The biaxial strain in the (11-20) plane is sought at which the band gap of Mg3HgSe2S2 (P3m1) comes to 1.02 eV (tolerance 0.01 eV). Method: PBEsol in VASP 6.6.1. The search is restricted to the settings -3, -2, -1 and 0 %.

First, at 0 %, the result is 1.07 eV. With the extreme setting the value is too high, which leaves settings on one side only. -2 % comes next and gives 1.02 eV. This lies within the tolerance. Done after two runs.